The aim here is to find the shear strain between [100] and [001] that gives GaInSb2 (P-4m2) a mean nearest-neighbour distance of 2.7363 Å within 0.0009 Å. All calculations were done with MACE-MPA-0 in MACE. Only 0, +1.8, +3.6 and +5.4 % can be used as settings.

At 0 %, the first calculation yields 2.7424 Å. First run: an extreme setting, and the value is too high. There is nothing further out in that direction, so the search moves the other way. +3.6 % gives 2.7298 Å. A straight line through the last two runs reaches the target at about +1.7 %. The nearest available setting is +1.8 %, which gives 2.7359 Å. This falls within the tolerance, which ends the search after three runs.